### Selection from crystals that contain antimony by effective electron mass

The aim was to find which of 9 crystals that contain antimony had an effective electron mass of 0.357 mₑ, within 0.010 mₑ. The effective electron mass was calculated for one candidate at a time with PBEsol+D3 in SIESTA 5.4.2. For each candidate the band gap was known from earlier calculations, as listed in the following table.

\begin{tabular}{lrr}
\hline
candidate & structure & band gap (eV) \\
\hline
Al4Sb3As & I-42m & 1.1 \\
Al2In4SbAs3P2 & P1 & 0.4 \\
Al2SbP & P3m1 & 0.3 \\
AlGa2Sb3 & P3m1 & 0.4 \\
AlIn4SbAs2P2 & C2 & 0.5 \\
Al6Sb2As3P & Pmm2 & 0.8 \\
Al2InSb3 & P3m1 & 0.8 \\
K2BiSbO6 & R3 & 1.5 \\
AlIn4SbAsP3 & P1 & 0.7 \\
\hline
\end{tabular}

Among crystals that contain antimony, earlier results had shown that the effective electron mass was mostly larger where the band gap was larger. The candidates were picked with this in mind. For AlGa2Sb3, the first candidate, the effective electron mass came out as 0.027 mₑ. The value was below the target. A larger band gap was needed, and Al4Sb3As, at 1.1 eV, gave 0.201 mₑ. Being too low, the result pointed to a larger band gap. K2BiSbO6 (1.5 eV) was calculated next and gave 0.532 mₑ. Across three runs, the best result was 0.201 mₑ, obtained for Al4Sb3As. The results and the rule guiding the search indicated that the wanted crystal should have a band gap between 1.1 eV and 1.5 eV. Since no untried candidate lay in that range, the search was ended there.